The aim was to find the biaxial strain in the (001) plane that brings the band gap of Sr3Ti2SnO9 (Cmmm) to 2.35 eV, within 0.01 eV. I calculated it with PBEsol in SIESTA. Calculations are possible at 0, +0.8, +1.6 and +2.4 % only, and at no other setting.

I started at 0 %, which gives 2.42 eV.
My first run used a setting at one end of the range, and its value came out too high. That leaves only the settings on one side, so I ran +0.8 % next. It gives 2.38 eV.
The linear estimate from the last two runs is about +1.40 %. I used +1.6 %, the nearest setting available, and it gives 2.35 eV.
The result meets the target of 2.35 eV within the tolerance, so the search ends after three runs.

The table below records every run, in the order in which I performed them.

| strain (%) | band gap (eV) |
|---|---|
| 0 | 2.42 |
| 0.8 | 2.38 |
| 1.6 | 2.35 |